# Which biaxial strain in the (0001) plane gives SnGeSiC (R3m) the wanted density

The task is to find the biaxial strain in the (0001) plane that brings the density of SnGeSiC (R3m) to 5.231 g/cm³ within 0.010 g/cm³. I use PET-OMat-S in UPET 0.3.1 for each run. Runs are only possible at -3, -2, -1 and 0 %.

Starting at 0 %, I get 5.064 g/cm³. −2 % is the next setting I try, because the value is too low and stretching a crystal usually lowers its density. It yields 5.229 g/cm³. The result lies within the tolerance, and I end the search.